Which of 10 crystals of two elements has an effective electron mass of 0.168 mₑ, within 0.020 mₑ? We calculate the effective electron mass for one candidate at a time, using PBEsol in FLEUR. The structures used here come from an earlier relaxation with PBE.

We already have the minimum direct gap for each candidate from earlier calculations. Here they are.

| candidate | minimum direct gap (eV) |
|---|---|
| CdSe (wurtzite) | 0.416 |
| HfO2 (rutile) | 3.800 |
| RbF (rock salt) | 5.425 |
| HfO2 (fluorite) | 3.640 |
| NaCl (CsCl type) | 4.334 |
| HfO2 (I4_1/amd) | 4.576 |
| GaN (zinc blende) | 1.502 |
| GaP (wurtzite) | 1.200 |
| PbSe (rock salt) | 0.350 |
| KI (CsCl type) | 3.499 |

Earlier results for crystals of two elements show a trend. Those with a larger minimum direct gap mostly have a larger effective electron mass. I used this to choose the next candidate.

The first candidate is PbSe. Its effective electron mass comes out as 0.121 mₑ. Since the result is too low, we look for a larger minimum direct gap. GaP has 1.200 eV. Its result is 0.173 mₑ. This result is within the tolerance, so the search is over. This is the crystal we wanted.